**Change in volume per atom of ZrHf (WC type) as a function of pressure**

Target: a change in volume per atom of −5.262 % ± 0.200 % for ZrHf (WC type). Setting varied: pressure. Method: PBE in VASP 6.6.1. Runs are available only at 1.5, 3, 4.5 and 6 GPa.

At 1.5 GPa, the starting point, the result is −1.440 %.

The starting run, at the edge of the range, returned a value above the target. This leaves settings on a single side. The run with 3 GPa follows and yields −2.799 %.

A straight line through the last two runs reaches the target at about 5.7 GPa. The nearest available setting, 6 GPa, gives −5.298 %.

This is within the tolerance, and the search ends.